Calculations with PBEsol in GPAW were used to find the biaxial strain in the (0001) plane at which MgCdTeS (P3m1) has a band gap of 0.51 eV, within 0.01 eV. Calculations are available only at -3.6, -2.4, -1.2 and 0 %.

The initial run at 0 % resulted in 0.57 eV. The search began at an extreme setting. That run gave a value above the target. All remaining candidates therefore lie on one side. The next run, at -1.2 %, gives 0.55 eV. The last two runs define a straight line that meets the target at roughly -3.6 %. The nearest setting we could use was -3.6 %, and it gave 0.45 eV. From the last two runs, a linear estimate puts the target at about -2.2 %. The run at the nearest setting, -2.4 %, yielded 0.51 eV. This lies within the tolerance of the target value. No further runs are needed.